Which of the point defects in crystals that contain cadmium comes closest to the wanted defect formation energy

The goal is a crystal with a defect formation energy of 5.154 eV, within 0.200 eV, from among 12 point defects in crystals that contain cadmium. Each candidate is computed separately using PBEsol in GPAW 26.7.0. Earlier calculations give the maximum shift of a host atom for every candidate. The values are as follows.

| candidate | crystal structure | defect | max. shift of a host atom (Å) |
|---|---|---|---|
| MnCd4S5 | R3m | S vacancy (site 1 of 5), cell of 29 atoms | 0.68 |
| Cd4TeSeS2 | R3m | Se-on-S antisite (site 2 of 2), cell of 32 atoms | 0.11 |
| CdPbTe2 | R-3m | Pb-on-Cd antisite, cell of 28 atoms | 0.15 |
| CdAs2O6 | P-31m | As interstitial, cell of 28 atoms | 1.64 |
| CdSnO3 | R32 | Sn-on-Cd antisite, cell of 30 atoms | 0.25 |
| CdAu | R-3m | Cd vacancy, cell of 31 atoms | 0.10 |
| CdAs2 | I4_122 | Cd interstitial, cell of 25 atoms | 0.37 |
| ZnCdSeS | P3m1 | H interstitial, cell of 37 atoms | 1.24 |
| TiCdSb2S6 | R3 | Sb vacancy (site 2 of 2), cell of 29 atoms | 0.24 |
| CdHg3Te3Se | Pmm2 | Hg-on-Cd antisite, cell of 32 atoms | 0.01 |
| Cd2TeS | R3m | H interstitial, cell of 29 atoms | 0.93 |
| MgCdF4 | Cmmm | Mg vacancy, +1.5% biaxial strain in the (010) plane, cell of 23 atoms | 0.31 |

Earlier results for point defects in crystals that contain cadmium show that those with a larger maximum shift of a host atom mostly have a higher defect formation energy. This guides the choice. The Se-on-S antisite in Cd4TeSeS2 is calculated first and gives a defect formation energy of 0.100 eV. Since the value is too low, the search moves to a larger maximum shift of a host atom. The H interstitial in Cd2TeS, with 0.93 Å, gives 1.274 eV. A value below the target calls for a larger maximum shift of a host atom. The choice is the As interstitial in CdAs2O6, whose maximum shift of a host atom is 1.64 Å, and its result is 5.054 eV. The result matches the target of 5.154 eV within the tolerance. This crystal is the one looked for.